Selecting a crystal with a set formation energy from crystals that contain technetium

The search covers 12 crystals that contain technetium and looks for a formation energy of -1.87 eV/atom within 0.10 eV/atom. Each candidate is calculated in turn with PBE+U in VASP.

The following table gives the mean atomic mass of every candidate, known in advance.

\begin{tabular}{lrr}
\hline
candidate & structure & mean atomic mass (u) \\
\hline
Ni2Tc2O7 & I4\_1/amd & 38.5 \\
Gd2GaTc & P6\_3cm & 120.3 \\
Ba2MnTcO6 & I4/mmm & 52.3 \\
Fe2Tc2O7 & I4\_1/amd & 38.0 \\
Co2TcO4 & Imma & 39.8 \\
Co2Tc2O7 & I4\_1/amd & 38.5 \\
VMnTc2O8 & Cmcm & 35.7 \\
Gd2Mg17Tc4 & I-42m & 48.5 \\
Eu2ReTc3 & P6\_3/mmc & 130.2 \\
EuTcGe & Pnma & 107.2 \\
GdAl8Tc4 & I4/mmm & 58.5 \\
Ho2FeTcO6 & I4/m & 57.9 \\
\hline
\end{tabular}

The choice is guided by earlier results for crystals that contain technetium: a higher mean atomic mass there mostly comes with a higher formation energy.

Run 1: GdAl8Tc4, giving -0.43 eV/atom.

Next, with a lower mean atomic mass: VMnTc2O8 (35.7 u), giving -2.09 eV/atom.

Since the value is too low, the next candidate is Co2TcO4, whose mean atomic mass is higher (39.8 u). Result: -1.54 eV/atom.

Too high. A candidate with a lower mean atomic mass is next, Fe2Tc2O7 (38.0 u), which gives -1.68 eV/atom.

After four runs, the search stops with no crystal found. The results and the guiding rule place the required mean atomic mass between 35.7 u and 38.0 u. None of the remaining candidates lies there, and the nearest value obtained is -1.68 eV/atom, for Fe2Tc2O7.